Objective: the biaxial strain in the (10-10) plane at which VMoCl6 (P-31m) has an in-plane stress of 0.5 GPa, to within 0.1 GPa. Method: rVV10 as implemented in the unnamed plane-wave code. Calculations are available only at the following settings: -2, -1, +1 and +2 %.

At -1 %, the initial calculation yields -0.7 GPa.

It is known that more stretching needs more tensile stress. As the value so far is too low, the search moves to +1 %, which gives 0.5 GPa. This lies within the tolerance, and the search ends.